The aim is to find the biaxial strain in the (001) plane at which the strain normal to the plane of Sn4Te2SeS (P2/m) reaches 1.68 %, within 0.30 %. This is determined by a series of rev-vdW-DF2 calculations in CP2K 2026.2. Calculations are available only at the following settings: -3, -1.5, +1.5 and +3 %.

The first run, at +3 %, gives −3.04 %. So far the value is too low. It is known that a crystal that is stretched in a plane usually gets thinner across it. The search therefore moves to +1.5 %, and the result is −1.58 %. A linear estimate from the two latest runs gives approximately −1.8 %. The nearest available setting is −1.5 %, where the result is 1.66 %. The result lies within the tolerance, so the search is concluded.